For BaS2 (C2/c), we look for the shear strain between [100] and [010] that brings the band gap to 2.420 eV, within 0.006 eV. Each setting is calculated with HSE06, using PySCF 2.15.1. The crystal structures were relaxed beforehand with PBE, a different method from the one used for these values. Only the following settings can be run: 0, +2.25, +4.5 and +6.75 %.

Starting at 0 %, the value comes out as 2.531 eV. Next run: +2.25 %, which gives 2.504 eV. It was chosen because the first run used a setting at one end of the range and gave too high a value, so all remaining candidates lie on one side.

That moved toward the target without reaching it. Going further, to +4.5 %, gives 2.465 eV. The linear estimate from the last two runs is about +7.1 %. The nearest setting that can be used is +6.75 %. It gives 2.420 eV. With this, the target 2.420 eV is met within the tolerance. The search is complete.

The runs made so far are gathered in the following table, in order.

| strain (%) | band gap (eV) |
|---|---|
| 0 | 2.531 |
| 2.25 | 2.504 |
| 4.5 | 2.465 |
| 6.75 | 2.420 |